For InGaZnO4 (R3m), we look for the biaxial strain in the (0001) plane at which the band gap comes to 0.917 eV, within 0.010 eV. Each run is a calculation with PBE in SIESTA. Calculations are available only at the following settings: -1.2, 0, +1.2 and +2.4 %.

At 0 %, the first calculation gives 1.143 eV. Too high, then. One result alone does not show the direction, so the next run is at +1.2 %. The result is 1.065 eV. From a straight line through the two most recent results, the target lies at about +3.5 %. So the next run is at +2.4 %, the nearest available setting. It gives 0.921 eV. That is close enough to 0.917 eV, and the search stops after three runs.

The runs described above are set out in the next table, in the same order in which they were carried out.

```
strain (%)  band gap (eV)
0                   1.143
1.2                 1.065
2.4                 0.921
```